### Screening crystals of space group P3m1 that contain carbon for a target density

Task: among 10 crystals of space group P3m1 that contain carbon, find one with a density of 5.6 g/cm³ ± 0.3 g/cm³. Each candidate is calculated separately with PET-OMAD-S in UPET. For all candidates, the mean atomic mass is known in advance:

```json
[
  {"candidate": "TaVWC3", "mean atomic mass (u)": 75},
  {"candidate": "Ti3Nb3Al2C4", "mean atomic mass (u)": 44},
  {"candidate": "ZrHf2BC2", "mean atomic mass (u)": 81},
  {"candidate": "Si7C", "mean atomic mass (u)": 26},
  {"candidate": "Mo3Si5C8", "mean atomic mass (u)": 33},
  {"candidate": "Ta2WMo2C5", "mean atomic mass (u)": 80},
  {"candidate": "HfMoPC", "mean atomic mass (u)": 79},
  {"candidate": "Zr2MoC2N", "mean atomic mass (u)": 53},
  {"candidate": "Si7SnC8", "mean atomic mass (u)": 26},
  {"candidate": "Ge2C", "mean atomic mass (u)": 52}
]
```

In earlier results for crystals of space group P3m1 that contain carbon, mean atomic masses and densities mostly rise together: a higher mean atomic mass, a higher density. The selection follows this trend. We start with Ta2WMo2C5 and obtain 12.5 g/cm³. Too high, so next comes a crystal with a lower mean atomic mass: Mo3Si5C8, at 33 u. It gives 4.9 g/cm³. Below the target. Next is Ti3Nb3Al2C4, whose mean atomic mass is higher at 44 u, with a result of 5.7 g/cm³. The crystal fits the target 5.6 g/cm³. The search is finished.